Search over biaxial strain in the (001) plane for a set band gap in K2SiF6 (Fm-3m)

For K2SiF6 (Fm-3m), the question is which biaxial strain in the (001) plane gives a band gap of 7.531 eV, to within 0.009 eV. It is answered with PBE+D3 calculations in CP2K. The crystal structures had been relaxed beforehand with r2SCAN. The choice of setting is confined to 0, +0.75, +1.5 and +2.25 %.

Starting at 0 % gives 7.705 eV. An extreme setting was tried first and gave too high a value. The remaining options all lie on one side, so +1.5 % comes next: 7.590 eV. By a linear estimate the target lies at about +2.27 %. The nearest setting is +2.25 %, and it returns 7.533 eV. That meets the target of 7.531 eV within the tolerance, and the search stops after three runs.

For reference, the runs are tabulated here in the sequence in which they were made.

```
strain (%)  band gap (eV)
0                   7.705
1.5                 7.590
2.25                7.533
```